The question is which biaxial strain in the (10-10) plane brings the volume per atom of Fe2Ni (CdI2 type) to 11.79 Å³, within 0.01 Å³. Runs with MEAM in LAMMPS 22 Jul 2025 are used to find it. The search is restricted to -0.75, 0, +0.75 and +1.5 %, since runs are possible at these settings alone.

The search begins at 0 %, which gives 11.61 Å³. The last result was too low. The correction follows from the fact that stretching a crystal usually gives it more volume. The next run was made at +0.75 %. This gave 11.70 Å³. Drawing a straight line through the last two points places the target near +1.50 %. At +1.5 %, the nearest setting, the result is 11.79 Å³. This value is within the tolerance. The search ends after three runs.